At which biaxial strain in the (0001) plane does the band gap of Na6S5O (P31m) come to 1.90 eV, within 0.01 eV? I answered this with mBJ calculations in VASP. All structures come from an earlier relaxation with PBEsol, and I used them as they were. Runs can be done at 0, +1.2, +2.4 and +3.6 % and at no other setting.

My first run was at 0 %. It gave 2.07 eV. Starting from the extreme setting gave a result above the target, so there was only one direction left to go. I moved to +1.2 %, and the result was 2.06 eV.

The value moved the right way, not far enough. At +3.6 %, further on, I got 1.91 eV. Since this lies within the tolerance, no further runs were needed. The search took three runs in total.